For AlGa3As2N2 (P3m1) I look for the pressure at which the density comes to 5.12 g/cm³, within 0.03 g/cm³, using PBE calculations in VASP 6.6.1. The runs I have available cover 0, 2.5, 5, 7.5 and 10 GPa and nothing in between.

At 0 GPa I obtain 4.98 g/cm³. The current result is too low. I use the fact that pressure raises the density, so 2.5 GPa is the natural next step. It gives 5.12 g/cm³. That is within the tolerance, so I stop here.